Using PET-OMat-S in UPET, we go through 15 crystals of space group Imm2 one at a time, looking for a minimum optical phonon frequency of 92.9 cm⁻¹ within 5.0 cm⁻¹. For reference, these are the bulk moduli of the candidates from earlier calculations.

| candidate | bulk modulus (GPa) |
|---|---|
| HfTiVN3 | 250.8 |
| Eu2MnCrBi4 | 32.8 |
| Cd4HgTe5 | 33.7 |
| Zn3TeSeS | 54.1 |
| MgCd2Te2S | 39.7 |
| TiTa2NbO8 | 220.3 |
| Mg5TeSe3S | 44.0 |
| Ti2Mo2CN | 184.1 |
| GaIn2Sb2P | 44.7 |
| VMoN2 | 357.3 |
| ZrHf2CN2 | 238.4 |
| Zn5TeSeS3 | 59.5 |
| Al2GaP3 | 79.4 |
| Ga5AsP3N | 82.0 |
| Eu2MnCrSb4 | 22.8 |

The choice is guided by earlier results for crystals of space group Imm2, in which those with a higher bulk modulus mostly have a higher minimum optical phonon frequency.

Starting with Zn3TeSeS, we get 54.0 cm⁻¹. The value is too low. Going to a higher bulk modulus, the next candidate is Ga5AsP3N at 82.0 GPa, giving 65.5 cm⁻¹. A linear estimate from the last two results points to a bulk modulus of roughly 148.5 GPa. The closest remaining candidate is Ti2Mo2CN, at 184.1 GPa, which gives 156.5 cm⁻¹. Let's close this search. Our rule and the runs so far tell us the right crystal should sit between 82.0 GPa and 184.1 GPa in bulk modulus. There is no remaining candidate in that interval. Of everything we computed, Ga5AsP3N came closest, with 65.5 cm⁻¹.